Setting the minimum direct gap of YScInN3 (Imm2) through the strain along [001] under uniaxial stress

The aim here is to find the strain along [001] under uniaxial stress that gives YScInN3 (Imm2) a minimum direct gap of 1.51 eV within 0.01 eV. All calculations were done with PBEsol in VASP. Only -1.5, -0.75, 0, +0.75 and +1.5 % can be used as settings.

I started at 0 %, which gives 1.45 eV.

The first result lies below the target. To find out which way to go, I made a second run at -0.75 % and obtained 1.52 eV.

That is close enough to the target of 1.51 eV, and no further runs were needed.